For WMoSe4 (C2/m), the strain along [010] under uniaxial stress is sought at which the volume per atom equals 18.66 Å³, within 0.03 Å³. Calculations with GFN1-xTB, carried out in tblite 0.8.0, provide the answer. Calculations can be performed only at the following settings: -4.5, -3, -1.5 and 0 %.

The search begins at 0 %, where the value obtained is 19.33 Å³. The next run uses -3 % and gives 18.89 Å³. This setting was chosen because the value so far was too high, and stretching a crystal usually gives it more volume. A linear estimate from the last two results places the target near -4.6 %. The run is therefore made at -4.5 %, the closest setting available, and yields 18.66 Å³. At -4.5 % the result, 18.66 Å³, is within the required tolerance. The search is complete after three runs.

The following table gives all runs in the order in which they were made.

| strain (%) | volume per atom (Å³) |
|---|---|
| 0 | 19.33 |
| -3 | 18.89 |
| -4.5 | 18.66 |